Biaxial strain in the (001) plane needed for a chosen density in Nb (bcc)

Goal: find the biaxial strain in the (001) plane that gives Nb (bcc) a density of 8.73 g/cm³, to within 0.01 g/cm³. Each run is a PBEsol calculation in the unnamed code. The available settings are -1.5, -0.75, 0, +0.75 and +1.5 %. No other settings can be run.

We start at 0 %. The result is 8.79 g/cm³. Because stretching a crystal usually lowers its density, a result that is too high calls for a move toward +1.5 %. That run gives 8.68 g/cm³. From the last two runs, a straight line hits the target at roughly +0.82 %. At +0.75 %, the closest setting, the result is 8.73 g/cm³. The value is close enough. The search ends after three runs.

All runs described above are listed here in order.

| strain (%) | density (g/cm³) |
|---|---|
| 0 | 8.79 |
| 1.5 | 8.68 |
| 0.75 | 8.73 |